The aim was to find the strain along [110] under uniaxial stress at which the volume per atom of Hf2Ta5C7 (I4/mmm) reached 11.677 Å³, within 0.010 Å³. This was answered with SevenNet-0 calculations in SevenNet. The set of settings was fixed in advance at 0, +1, +2 and +3 %, so runs could be made at these values only.

A first run at 0 % gave 11.569 Å³.

So far the value had been too low. It is known that stretching a crystal usually gives it more volume. On that basis +1 % was chosen next, and it gave 11.636 Å³.

The last two runs, joined by a straight line, met the target near +1.6 %. The next run used +2 %, as near as was available, and gave 11.704 Å³.

Results for +1 % and +2 %, neighbouring settings, fell on either side of 11.677 Å³, both outside the tolerance, so no setting was found. The result for +2 %, 11.704 Å³, was the closest. On a straight line between the two results the target would be reached at about +1.6 %.